Tuning the volume per atom of MgZn2O3 (I-4m2) by varying the biaxial strain in the (001) plane

At what biaxial strain in the (001) plane does the volume per atom of MgZn2O3 (I-4m2) reach 11.70 Å³, to within 0.02 Å³? We answer this with calculations using PBEsol in the unnamed code. The set of available settings is limited to -2.4, -1.2, 0, +1.2 and +2.4 %.

The first run, at -1.2 %, gives 11.73 Å³. Our value is too high. It is known that stretching a crystal usually gives it more volume, so the search continues with -2.4 %. This gives 11.65 Å³. The target of 11.70 Å³ lies between the results for -2.4 % and -1.2 %, which are neighbouring settings, but neither result falls within the tolerance. The closer of the two is -1.2 %, with 11.73 Å³. A straight line between the two results would reach the target at about -1.7 %.